Question: at which pressure does the volume per atom of Mg3ZnO4 (R-3m) reach 9.135 Å³, within 0.020 Å³? Answered by calculations with PBEsol in VASP. Runs can be set up at 0, 3, 6 and 9 GPa. Intermediate settings are not possible.

At 0 GPa the first run gives 9.437 Å³. Value too high at this point. Because pressure lowers the volume per atom, the correction points toward 3 GPa. Run at 3 GPa: 9.274 Å³. Straight-line estimate: 5.6 GPa. Next run at the nearest available setting, 6 GPa. Result 9.126 Å³. That meets the target 9.135 Å³ within tolerance. Search stopped after three runs.